### Search for a target longitudinal speed of sound among crystals with the Heusler structure that contain iron

Which of 13 crystals with the Heusler structure that contain iron has a longitudinal speed of sound of 6.54 km/s, within 0.06 km/s? To answer this, the longitudinal speed of sound is calculated for one candidate at a time with MACE-MPA-0 in MACE. Known from earlier calculations, the volume per atom of the candidates is as follows.

| candidate | volume per atom (Å³) |
|---|---|
| InFeCo2 | 13.36 |
| GaFeCo2 | 11.80 |
| MnAlFe2 | 11.63 |
| AlFe2Mo | 12.58 |
| Al2FeCo | 11.61 |
| BeFeCo2 | 10.35 |
| TaAlFe2 | 12.93 |
| V2FeMo | 13.25 |
| V2CrFe | 12.10 |
| TiFe2C | 9.43 |
| NbAlFe2 | 13.00 |
| Fe2CoRh | 12.74 |
| V2FeW | 13.39 |

Earlier results for crystals with the Heusler structure that contain iron show that those with a larger volume per atom mostly have a lower longitudinal speed of sound, and this guides the choice.

The first candidate is Fe2CoRh, with a calculated longitudinal speed of sound of 6.09 km/s. The value is below the target. Moving to a smaller volume per atom, the search turns to GaFeCo2 (11.80 Å³), which gives 6.27 km/s. A linear estimate puts the target at a volume per atom of about 10.39 Å³. Of the remaining crystals, BeFeCo2 is nearest, at 10.35 Å³, and it yields 6.62 km/s. A larger volume per atom is needed after this high result, and Al2FeCo, at 11.61 Å³, is calculated next, giving 7.51 km/s. For Al2FeCo, the result departs from the target instead of approaching it, so the volume per atom alone does not decide the outcome. The search goes on. Because the last result is too high, MnAlFe2 is chosen next for its larger volume per atom, 11.63 Å³. It yields 6.52 km/s. In total five runs were needed to find the crystal that was looked for.